This part of the data set asks at which biaxial strain in the (100) plane the band gap of Ca2SiO4 (I4/mmm) reaches 4.857 eV, within 0.006 eV. The answer comes from calculations with r2SCAN in the unnamed plane-wave code. The settings covered by the runs are -1, 0, +1 and +2 %. No other settings can be checked with this data.

At -1 %, the first calculation gives 4.961 eV. The search started at one end of the available settings. That first value is too high, so the remaining candidates all lie on one side, and 0 % comes next. Its result is 4.915 eV. Drawing a straight line through the last two results puts the target near +1.3 %. The closest setting that can be used is +1 %, and it gives 4.870 eV. That moved toward the target without reaching it. Going further, to +2 %, gives 4.838 eV. No setting meets the tolerance. The target of 4.857 eV lies between the results for +1 % and +2 %, which are neighbouring settings, but neither result is close enough. The closest is +1 %, with 4.870 eV. A straight line between the two results reaches 4.857 eV at about +1.4 %.